A density of 4.97 g/cm³, within 0.10 g/cm³, is the target for a search among 11 crystals that contain copper. Each candidate is calculated in turn with PBEsol in VASP 6.6.1.

Values of mean atomic mass, already known, are tabulated for the candidates below.

| candidate | structure | mean atomic mass (u) |
|---|---|---|
| Ga2CuAgSe4 | Aem2 | 78.3 |
| MgZn2CuO4 | P3m1 | 35.3 |
| YTaCu2Si4 | P4mm | 63.7 |
| MnCu4HgGe2Te8 | Amm2 | 104.7 |
| ZnCd2CuO4 | Amm2 | 52.2 |
| FeCu2SnSe4 | I-42m | 77.2 |
| Cu2HgSnTe4 | C2 | 119.6 |
| Al4Cu4TeSe3S4 | P1 | 53.4 |
| KMnCuN2 | P-4m2 | 37.1 |
| In2Cu2Ag2Au3 | P3m1 | 129.3 |
| In4Cu4SeS7 | Imm2 | 63.6 |

A trend is known from earlier results for crystals that contain copper: a higher mean atomic mass mostly goes with a higher density. It is applied here to guide the choice.

Calculation of the first candidate, Cu2HgSnTe4, yields 6.73 g/cm³. As the last value lies above the target, MnCu4HgGe2Te8, with a lower mean atomic mass of 104.7 u, follows. It yields 6.34 g/cm³. A straight line through the last two results puts the target at a mean atomic mass of about 52.4 u. Of the remaining candidates, ZnCd2CuO4 comes nearest (52.2 u) and gives 6.60 g/cm³. Contrary to the rule of thumb, the value for ZnCd2CuO4 lies further from the target. The mean atomic mass is therefore not the only factor, and the search goes on. With the result too high, MgZn2CuO4 is calculated next, as its mean atomic mass of 35.3 u is lower. The value obtained is 5.02 g/cm³. The crystal sought is thereby found, and no further candidates are examined.